### Step by step: reaching a chosen lattice parameter c in ScIn3O6 (R3) by changing the share of In replaced by Al

We want to find the share of In replaced by Al at which ScIn3O6 (R3) has a lattice parameter c of 13.4432 Å, allowing 0.0400 Å either way. Each run is a calculation with MACE-MPA-0 in MACE 0.3.16. Runs are available at 0, 33.3, 50, 83.3 and 100 % and at no other settings.

We start at 0 % and get 14.7411 Å. The value from the first run, made at the end of the range, is too high. The remaining settings all lie on one side, so 50 % comes next. It yields 13.9246 Å.

From a linear estimate through the last two runs we get about 79 %, so we run at the nearest available setting, 83.3 %. It gives 13.4429 Å. That result is close enough to 13.4432 Å, and we can stop.

The runs described so far are summarised below, in the order in which they were done.

```
share replaced (%)    c (Å)
0                   14.7411
50                  13.9246
83.3                13.4429
```